## On the biaxial strain in the (0001) plane needed for a given minimum direct gap in WMoS4 (P-6m2)

At which biaxial strain in the (0001) plane does the minimum direct gap of WMoS4 (P-6m2) reach 1.763 eV, within 0.030 eV? Calculations with GLLB-SC in GPAW answer this. Before these calculations, the structures were relaxed with another method, rev-vdW-DF2. Runs could be performed at -0.8, 0, +0.8 and +1.6 % and at no other settings.

A first calculation at +0.8 % gives 1.675 eV.
A second run at -0.8 % is needed, because the value is too low and one run does not reveal which way to move. It gives 1.965 eV.
On a straight line through the two latest results, the target falls at about +0.31 %, and the run at 0 %, the nearest available setting, gives 1.831 eV.
No setting met the target. The neighbouring settings 0 % and +0.8 % bracket the target of 1.763 eV, but neither result falls within the tolerance. The closer of the two is 0 %, with 1.831 eV, and a straight line between the two results reaches the target at about +0.35 %.

All of the runs just described appear in the table below, arranged in the order they were performed.

| strain (%) | minimum direct gap (eV) |
|---|---|
| 0.8 | 1.675 |
| -0.8 | 1.965 |
| 0 | 1.831 |